**Tuning the lattice parameter c of TiSiC2 (Cm) by pressure**

Task: find the pressure at which TiSiC2 (Cm) has a lattice parameter c of 5.5690 Å (tolerance 0.0030 Å). Calculations are run with PBE in the unnamed plane-wave code. Runs are possible only at the following settings: 0, 2, 4 and 6 GPa.

The search begins at 0 GPa, which gives 5.6074 Å.
Because pressure usually shortens the lattice parameters, and the value obtained so far is too high, the search was moved to 2 GPa. This run gave 5.5872 Å.
By a straight line through the two latest results, the target lies at about 3.8 GPa. The run at 4 GPa, nearest to it, gives 5.5678 Å.
This meets the target of 5.5690 Å within the tolerance. No further runs were made.